# Finding a crystal with a set minimum direct gap among crystals of space group I-42d

Of 10 crystals of space group I-42d, we looked for one with a minimum direct gap of 1.680 eV to within 0.100 eV, calculating the minimum direct gap with PBEsol in VASP for one candidate at a time. Values of formation energy for all candidates were already available from earlier calculations:

```
candidate,formation energy (eV/atom)
GaAlP2,-0.4865
SiO2,-2.8862
MgTiN2,-1.3383
CuBSe2,-0.1338
CuBS2,-0.4235
Mg2TeS,-1.0948
Ga2AsP,-0.3576
YCuTe2,-0.6290
Mg2TiO4,-2.9014
LiInSe2,-0.8397
```

Among crystals of space group I-42d, earlier results had shown that the minimum direct gap was mostly smaller where the formation energy was higher. We used this to pick candidates.

1. The minimum direct gap of MgTiN2, the first candidate, was 2.705 eV.
2. The result was above the target, so LiInSe2 came next, at a higher formation energy of -0.8397 eV/atom. It gave 1.604 eV.

This was the crystal the search had been looking for, found after two runs.